The search concerns 11 crystals that contain scandium. The aim is to find one with a formation energy of -3.1503 eV/atom ± 0.1000 eV/atom, calculating the candidates one at a time with PBEsol in GPAW 26.7.0. The volume per atom of each candidate is known from earlier calculations and is listed below.

```
candidate    structure  volume per atom (Å³)
Sc2HfNbAg4        Pmm2                18.288
ScTaB2          Pmn2_1                11.829
LiScS2            R-3m                17.345
YSc3O6              R3                12.463
LuScAl2O6       P2_1/c                10.867
Sc3Cu       Cu3Au type                19.559
Sc3Pb           I4/mmm                22.761
NaScHfTiO6       F-43m                12.143
KScHf2O6          Amm2                13.733
CsScBr2Cl       P4/mmm                29.059
Sr3Sc2TiO9       P-3m1                12.992
```

Earlier results for crystals that contain scandium show that those with a larger volume per atom mostly have a higher formation energy. This guides the choice. The first candidate is NaScHfTiO6. Its formation energy comes out as -2.7449 eV/atom. Since the value is too high, the search moves to a smaller volume per atom. LuScAl2O6, with 10.867 Å³, gives -3.1171 eV/atom. The target was -3.1503 eV/atom. This crystal meets it within the tolerance, so the search stops here.